Bi2Te3 (single layer): the biaxial strain in its plane that gives a chosen band gap

Calculations with HSE06@PBE in GPAW 26.7.0 are used to find the biaxial strain in its plane that brings the band gap of Bi2Te3 (single layer) to 1.47 eV, within 0.02 eV. Relaxation of the crystal structures had been done with PBE before the present calculations. Calculations can be done at -1, 0, +1 and +2 % and at no other setting.

A first calculation at +1 % yields 1.26 eV.

The value is too low. Since a single run does not show the direction, a second one follows at -1 % and gives 1.47 eV.

This agrees with 1.47 eV to within the tolerance, and the search is complete.